## Which biaxial strain in the (10-10) plane yields the wanted density in Cr2Mo2CN3 (P3m1)

The goal is the biaxial strain in the (10-10) plane at which Cr2Mo2CN3 (P3m1) has a density of 7.732 g/cm³, to within 0.008 g/cm³. Each run uses PET-OMat-S in UPET 0.3.1. The available settings are 0, +0.5, +1 and +1.5 %. No others can be computed.

We start at 0 % and get 7.843 g/cm³.

So far the result is too high. We know that stretching a crystal usually lowers its density. That points to +1 %, which gives 7.734 g/cm³.

The target is 7.732 g/cm³, and this result lies within the tolerance. We stop here.